The 10 crystals of three elements are searched for a formation energy of −0.23 eV/atom, within 0.05 eV/atom, by calculating one candidate at a time with PBEsol in Quantum ESPRESSO 7.5. The mean atomic mass of each candidate is already known:

| candidate | mean atomic mass (u) |
|---|---|
| Fe2Co3Pt (Cmmm) | 80.6 |
| TaAl10W (P312) | 52.9 |
| ScInO3 (R3m) | 41.6 |
| CaNi2P2 (I4/mmm) | 43.9 |
| NbSi3C4 (P3m1) | 28.2 |
| FeCoO2 (P3m1) | 36.7 |
| Sc2GaN3 (P6_3/mmc) | 33.6 |
| TiZn2Ni (P4/mmm) | 59.3 |
| RbNaS (P4/nmm) | 46.8 |
| Tl2CO (P3m1) | 109.2 |

Earlier results for crystals of three elements show that a higher mean atomic mass mostly goes with a higher formation energy. This guides the choice among the candidates.

For ScInO3, the first candidate, the formation energy is −2.58 eV/atom. To bring the value up, Tl2CO with a higher mean atomic mass (109.2 u) is calculated next: 0.54 eV/atom. Too high, hence a lower mean atomic mass. Fe2Co3Pt, at 80.6 u, gives 0.00 eV/atom. A linear estimate from the last two results places the target near a mean atomic mass of 68.4 u. The closest remaining candidate is TiZn2Ni, at 59.3 u, giving −0.22 eV/atom. The result is within the tolerance, and this crystal is the one sought.